## Picking one of the crystals that contain hafnium by its formation energy

The task is to find, among 11 crystals that contain hafnium, a crystal with a formation energy of −0.9860 eV/atom give or take 0.1000 eV/atom. We work through the candidates one by one, using WC in Quantum ESPRESSO. The table below lists the mean atomic mass of each candidate, which is already known.

```
candidate           mean atomic mass (u)
BaSrHfTiO6 (F-43m)                 54.73
HfTiCN (P4/mmm)                    63.09
Hf3TaC4 (Pm-3m)                    95.56
HfN (rock salt)                    96.25
ZrHfN2 (P-6m2)                     74.43
HfTaC2 (P4/mmm)                    95.87
Hf2GeSn (R3m)                     137.08
HfNbMo2C2 (P3m1)                   81.22
HfCr2 (P6_3/mmc)                   94.16
RbLaHf2O6 (P4/mmm)                 67.74
HfSnO4 (P4/mmm)                    60.20
```

We can use what earlier results tell us about crystals that contain hafnium. In these, the ones with a higher mean atomic mass mostly also have a higher formation energy, and this steers the search. Starting with ZrHfN2, we find a formation energy of −1.9038 eV/atom. Too low. The next candidate should have a higher mean atomic mass, so we pick Hf3TaC4, with 95.56 u, and get −0.9528 eV/atom. This is the crystal that meets the target, found after two runs.